Which of the 11 crystals of space group P6/mmm reaches a volume per atom of 22.85 Å³, within 0.80 Å³? The candidates are calculated in turn with PBE, using VASP.

The following table gives the known mean atomic mass of every candidate.

| candidate | mean atomic mass (u) |
|---|---|
| CaY3Cl2 | 63 |
| ScS4 | 35 |
| Ca3GeBiH4 | 45 |
| PtB2 | 72 |
| Si4C | 25 |
| Na6Cd2Mo | 51 |
| AlGa2Sb3 | 89 |
| V2AlC | 35 |
| Ta3I2 | 159 |
| Be2Cl | 18 |
| K2BO3 | 23 |

Among crystals of space group P6/mmm, a higher mean atomic mass has mostly been found together with a larger volume per atom in earlier results. The search makes use of this. We begin with Si4C, which gives 16.22 Å³. Since the value lies below the target, Na6Cd2Mo follows, with its higher mean atomic mass of 51 u. It yields 32.03 Å³. The result exceeds the target. The next candidate therefore has a lower mean atomic mass: ScS4 (35 u), which gives 22.74 Å³. Since this is within the tolerance, this crystal is the one that was looked for.